Using PBE in VASP, we look for the biaxial strain in the (001) plane at which ZrHfTiN3 (Imm2) reaches a density of 8.967 g/cm³, allowing a deviation of 0.020 g/cm³. The calculations can only be run at the following settings: -1.6, -0.8, 0, +0.8 and +1.6 %.

At 0 %, the starting point, the result is 8.863 g/cm³. As stretching a crystal usually lowers its density, and the present value is too low, the search moves towards -0.8 %. With this setting we obtain 8.954 g/cm³. With 8.954 g/cm³ at -0.8 %, the target of 8.967 g/cm³ is met, and the search ends after two runs.